**A target electron affinity in films that contain silicon**

So we have 10 films that contain silicon to pick from. Target electron affinity: 2.95 eV, tolerance 0.05 eV. Calculations are r2SCAN in VASP, one crystal at a time.

Each candidate has a known band gap from earlier calculations. They are listed below.

```
candidate,crystal structure,film,band gap (eV)
Mg2Si(110),antifluorite,11.2 Å,0.60
Si5Ge(100),Imm2,"5.8 Å, H-capped",1.70
CdSiSbN(11-20),P3m1,9.8 Å,0.98
MgSiAs2(110),I-42d,10.5 Å,1.17
Si4GeSn(11-20),P3m1,"4.0 Å, H-capped",2.27
ZrSiO4(110),I4_1/amd,7.0 Å,4.63
Si3Sn(100),Pmn2_1,"4.0 Å, H-capped",2.23
Si3Ge(010),Pmc2_1,"20.1 Å, H-capped",0.77
NbSiC2(11-20),R3m,6.4 Å,0.15
Si2SnN4(010),P2_1/m,4.6 Å,0.25
```

Here is a useful trend. Among films that contain silicon, when the band gap is larger, the electron affinity is mostly smaller. Earlier results show this. We follow it.

Let's begin with Si3Ge(010). We get 3.69 eV.

That's above the target. We go for a larger band gap: Si3Sn(100), with 2.23 eV. Result: 2.95 eV.

That is close enough to 2.95 eV. We are done after two runs.